At which biaxial strain in the (0001) plane does the mean nearest-neighbour distance of Ti2SiC (R-3m) reach 2.248 Å, within 0.001 Å? To answer this, calculations with PBEsol in GPAW 26.7.0 are run at several settings. The calculations, however, can only be carried out at -1.6, -0.8, 0, +0.8 and +1.6 %, and at no other settings.

Starting at 0 %, we obtain 2.250 Å.

The result up to this point is too high. It is known that stretching a crystal usually moves its atoms apart, so the setting has to be shifted accordingly, and with −0.8 % the calculation gives 2.244 Å.

Between the neighbouring settings −0.8 % and 0 % the result passes the target of 2.248 Å, but neither of them lands within the tolerance. The search therefore stops here, with 0 % as the closest setting at 2.250 Å. Drawing a straight line between the two results, one would expect to hit the target at about −0.27 %.